It is to be determined which of 9 crystals of space group I-4 reaches a minimum direct gap of 0.97 eV, with a tolerance of 0.04 eV. The calculations are run one candidate at a time in GPAW 26.7.0, with PBE.

From earlier calculations, the following values of mean nearest-neighbour distance are available for the candidates:

| candidate | mean nearest-neighbour distance (Å) |
|---|---|
| KGe2BiP4 | 2.494 |
| ScZr2TaO8 | 2.014 |
| ZnIn2Se4 | 2.538 |
| Al2CdTe4 | 2.687 |
| CrAgMoBiO8 | 1.854 |
| In2CdTe4 | 2.843 |
| Ga2CdTe4 | 2.698 |
| LiIn2AgTe4 | 2.797 |
| Ga2HgS4 | 2.366 |

Previous calculations on crystals of space group I-4 mostly show a smaller minimum direct gap for those with a larger mean nearest-neighbour distance. The search was guided accordingly.

First, Ga2HgS4 is tried, giving 1.57 eV. Too high a value is found, so the search moves to a larger mean nearest-neighbour distance. For ZnIn2Se4, with 2.538 Å, 0.99 eV is obtained. Since the result lies within the tolerance of the target, the search among the crystals is ended here, after two runs.